Finding the share of N replaced by C at which Nb4N5 (I4/m) reaches a given formation energy

The task is to find the share of N replaced by C at which Nb4N5 (I4/m) has a formation energy of -0.1408 eV/atom, within 0.0600 eV/atom. For this, calculations are made with PBE in SIESTA 5.4.2. Runs are restricted to a fixed set of settings, namely 0, 20, 60, 80 and 100 %.

The first run is made at 80 %, and a value of -0.3570 eV/atom is obtained. So far the value is too low. One run is not enough to show which way to go, so the calculation is repeated at 100 %, giving -0.1158 eV/atom. The target is therefore met within the tolerance, and the search ends here after two runs.